So for Sr3SnO (Pm-3m), we're looking for the pressure where the shortest interatomic distance comes out at 2.472 Å, within 0.008 Å. The runs are PBEsol, done in the unnamed plane-wave code. Runs are possible at -2, -1, 0, 0.3, 0.7, 1.5, 3, 5, 7.5 and 10 GPa. That's the full list.

The first run is at 0 GPa, and it gives 2.546 Å. So far the value is too high. We know that pressure usually brings the atoms closer together. So the next setting is 5 GPa. It gives 2.475 Å. That is inside the tolerance. We end the search after two runs.